### Search over biaxial strain in the (001) plane for a given in-plane stress of TiPt3 (Cu3Au type)

The aim is to find the biaxial strain in the (001) plane at which the in-plane stress of TiPt3 (Cu3Au type) reaches -5.08 GPa, within 0.90 GPa. This is determined from PBEsol calculations in VASP 6.6.1. No runs can be made at settings other than -2.4, -1.2, +1.2 and +2.4 %.

The first run, at +2.4 %, gives 7.89 GPa.

The last result is too high. Given that more stretching needs more tensile stress, the search moves to -1.2 %. This setting yields -5.00 GPa.

This meets the target within the tolerance. The search ends after two runs.